I looked for the pressure that brings the lattice parameter b of Ge3Sn4 (C2/m) to 4.320 Å, within 0.009 Å, using PBE in VASP and trying one setting after another. The settings open to us are 0, 2, 4, 6 and 8 GPa, and no other values can be run.

I started at 0 GPa and got 4.360 Å. Since the value was too high and pressure usually shortens the lattice parameters, the sensible next step was 4 GPa. It gave 4.264 Å. From a linear estimate based on the last two runs, the target should lie near 1.7 GPa, so I went to the nearest available setting, 2 GPa, and got 4.315 Å. Since this lies within the tolerance, the search was complete after three runs.